The question was which biaxial strain in the (001) plane brings the volume per atom of Y2Ti2O7 (C2/m) to 15.152 Å³, give or take 0.010 Å³. I answered it with PET-OMat-S runs in UPET. Keep in mind that the settings are limited to -0.8, 0, +0.8 and +1.6 %.

The starting point was 0 %, which gave 15.053 Å³.

The value is too low. From physics, stretching a crystal usually gives it more volume. So the next run uses +1.6 %. The result is 15.249 Å³.

A linear estimate from the last two runs puts the target near +0.81 %. I used +0.8 %, the closest setting available. The result was 15.152 Å³.

This lies within the tolerance of the target. The search took three runs.